The aim is to find the biaxial strain in its plane at which the band gap of InSe (single layer) reaches 1.69 eV, within 0.03 eV. Calculations with WC in FLEUR MaX-R8.1 are used. The underlying structures come from a prior relaxation with PBE. Results can be obtained for -2, -1, 0, +1 and +2 %, but not for intermediate or other settings.

The first run, at 0 %, gives 1.34 eV. This lies below the target. To find the direction, a second run is made at +2 %, which gives 1.01 eV.

A straight line through the two latest results meets the target near -2.1 %, so -2 % is run next. It gives 1.68 eV. At -2 %, with 1.68 eV, the target is met. In total, three runs were needed.